We want to find, among 10 crystals of four elements, a crystal with a mean nearest-neighbour distance of 1.9588 Å, allowing 0.0200 Å either way. The mean nearest-neighbour distance is calculated for one candidate after another with LDA in SIESTA 5.4.2.

Here is the mean atomic mass of each candidate, known before the search begins.

```
candidate	structure	mean atomic mass (u)
Hf3TiAlSi3	Pm	86.8
NiAuPdSn	P3m1	120.2
CdGeBr2O2	Pmm2	62.8
MgZn2CdO4	Amm2	41.4
VMoSeS3	P3m1	53.7
RbNaPb2Br6	P4/mmm	100.2
NiPdPt2Si4	Pm	83.5
VReMo2S8	Pmm2	57.1
YScIn2N4	Pmm2	52.4
SrCu3AuSb2	R3m	102.7
```

A useful pattern from earlier results: among crystals of four elements, a higher mean atomic mass mostly comes with a larger mean nearest-neighbour distance. We will use this as a guide.

Starting with NiPdPt2Si4, we get a mean nearest-neighbour distance of 2.3598 Å.

Too high. The next candidate should have a lower mean atomic mass, so we take YScIn2N4, at 52.4 u, and get 2.2792 Å.

We are above the target, so we go to MgZn2CdO4, whose mean atomic mass of 41.4 u is lower. This gives 1.9682 Å.

The search ends with MgZn2CdO4, at 1.9682 Å. That meets the target, and it needed three runs.